## Reaching a chosen minimum direct gap in Y2Cl3 (C2/m) by adjusting biaxial strain in the (001) plane

We want to find the biaxial strain in the (001) plane at which Y2Cl3 (C2/m) attains a minimum direct gap of 0.878 eV, to within 0.004 eV. This is done with a series of calculations using PBE in GPAW. The calculations, however, can only be carried out at 0, +1.2, +2.4 and +3.6 %, and at no other settings.

Starting at +1.2 %, we obtain 0.826 eV. Because the value falls short of the target and one point alone does not reveal the trend, we add a run at +2.4 %, which yields 0.853 eV. From the last two points, a straight line hits the target at about +3.5 %. Running at +3.6 %, as close as the settings allow, yields 0.880 eV. The result is close enough to the target value of 0.878 eV to fall within the tolerance, and the search is complete after three runs.